The aim is a formation energy of −1.284 eV/atom for YSc4GaN6 (C2), within 0.030 eV/atom. The share of Sc replaced by Al required is searched for with MACE-MPA-0 in MACE. No settings other than 0, 25, 50 and 100 % were considered in the runs.

A first run at 50 % gives −1.216 eV/atom. This is too high, and the direction of the required change is not known from one run, so a second run is made at 25 %. It gives −1.364 eV/atom. No available setting gives a value within the tolerance. The target of −1.284 eV/atom lies between the results for 25 % and 50 %, which are neighbours. Of these, 50 % is closer, at −1.216 eV/atom, and a linear estimate places the target at about 39 %.